The question here is which pressure brings the lattice parameter a of PbSe (CsCl type) to 3.729 Å within 0.005 Å. It is answered with SevenNet-l3i5 calculations in SevenNet 0.13.0. The choice is limited to 0, 2, 4 and 6 GPa, because runs were possible only at these settings.

The search begins at 0 GPa, and the result there is 3.774 Å. Up to this point the value was too high. It is known that pressure usually shortens the lattice parameters, so the search moved to 4 GPa and obtained 3.696 Å.

A straight line through the last two runs reaches the target at about 2.3 GPa. The nearest available setting is 2 GPa, which gives 3.732 Å. The difference from the target is within the tolerance, and the search was complete after three runs.